### Search over biaxial strain in the (0001) plane for a target density in Co3Pt2 (P-3m1)

This entry records the search for the biaxial strain in the (0001) plane at which the density of Co3Pt2 (P-3m1) reaches 14.877 g/cm³, within 0.030 g/cm³. Each run is a PBEsol calculation performed in GPAW. Calculations are available only at the following settings: -1.5, -0.75, 0, +0.75 and +1.5 %.

Starting at -1.5 %, the value obtained is 15.154 g/cm³. So far the result is too high. It is known that stretching a crystal usually lowers its density. The search therefore moves to -0.75 %, which yields 15.006 g/cm³. From the last two runs, a linear estimate puts the target at about -0.10 %. Of the settings available, 0 % lies closest, and there the result is 14.861 g/cm³. The result is within the tolerance, so no further run is needed. In total, three runs were made.